## ZnTe (zinc blende): solving for the share of Te replaced by Se at a wanted mean nearest-neighbour distance

Question: at what share of Te replaced by Se does the mean nearest-neighbour distance of ZnTe (zinc blende) reach 2.514 Å, within 0.005 Å? I answered this with PBEsol calculations in GPAW. The setting can only take the values 0, 25, 50, 75 and 100 %.

Starting at 25 % gives 2.530 Å. Too high. With a single point the direction is unknown, so a second run at 50 %: 2.503 Å. Between 25 % and 50 % there is no other available setting, and the target, 2.514 Å, lies between their results without either one being within the tolerance. 50 % comes closest with 2.503 Å. Interpolating linearly gives roughly 40 % for the target.